Memo: which of the crystals of space group I-4m2 meets the wanted formation energy

I am looking for a crystal among 8 crystals of space group I-4m2 whose formation energy is -0.15 eV/atom, give or take 0.02 eV/atom. Each candidate is calculated separately with rSCAN in VASP. For each candidate, the mean nearest-neighbour distance is known from earlier calculations:

| candidate | mean nearest-neighbour distance (Å) |
|---|---|
| MgCd2Te2S | 2.6860 |
| GeSb2Te4 | 3.0136 |
| Al5As2P3 | 2.3975 |
| Cd4HgSe5 | 2.6593 |
| AlIn2Sb2As | 2.6773 |
| AlIn2Sb2P | 2.6372 |
| PdPtSi | 2.4663 |
| GeSb2S4 | 2.6984 |

I picked the candidate using earlier results for crystals of space group I-4m2, where the formation energy is mostly higher when the mean nearest-neighbour distance is larger.

For PdPtSi, the first candidate, I get -0.69 eV/atom. Below the target, so next comes GeSb2S4, whose mean nearest-neighbour distance is larger at 2.6984 Å. It gives -0.15 eV/atom. The result meets the target value -0.15 eV/atom, so this is the crystal I was looking for.